The search varies the pressure until the density of Sr2ZrRuO6 (P4/mmm) matches 5.814 g/cm³ within 0.010 g/cm³, using PET-OMat-S in UPET 0.3.1. Only the settings 0, 2, 4 and 8 GPa are available for this search.

Starting at 0 GPa, the calculation gives 5.676 g/cm³. So far the result is too low, and pressure raises the density. The next run therefore uses 2 GPa and yields 5.748 g/cm³. By a linear estimate from the last two runs, the target lies at about 3.8 GPa. At the nearest setting, 4 GPa, the result is 5.818 g/cm³. This meets the target of 5.814 g/cm³ within the tolerance, so no further run follows.